A crystal is sought among 11 films with (11-20) faces that contain arsenic whose band gap lies within 0.1 eV of 2.2 eV. The candidates are calculated in turn with r2SCAN, run in GPAW. Earlier calculations give the following values of mean nearest-neighbour distance for the candidates.

```
candidate          crystal structure    film  mean nearest-neighbour distance (Å)
GaAlAs2(11-20)                  P3m1  16.0 Å                               2.4393
B3AsP2(11-20)                   P3m1   9.8 Å                               1.9486
AlGa2Sb2As(11-20)               P3m1   8.5 Å                               2.5433
GaIn2Sb2As(11-20)               P3m1   6.6 Å                               2.6440
In2AsP(11-20)                    R3m   6.3 Å                               2.5599
AlAs(11-20)                 wurtzite   6.0 Å                               2.4285
Ga2BAs3(11-20)                  P3m1   3.9 Å                               2.1915
AlGa2As3(11-20)                 P3m1   8.0 Å                               2.4371
Al2InAs3(11-20)                 P3m1   4.1 Å                               2.4282
CsAsF6(11-20)                    R-3   7.4 Å                               1.9161
AlTlAsP(11-20)                  P3m1  10.3 Å                               2.4512
```

For films with (11-20) faces that contain arsenic, earlier results suggest that a larger mean nearest-neighbour distance usually comes with a smaller band gap, so the choice follows that trend.

The calculation for In2AsP(11-20), the first candidate, gives a band gap of 0.8 eV. This is too low, so a crystal with a smaller mean nearest-neighbour distance is taken next: Al2InAs3(11-20), with 2.4282 Å. It gives 2.2 eV. With a result this close to 2.2 eV, this crystal is the one looked for, and the search is complete.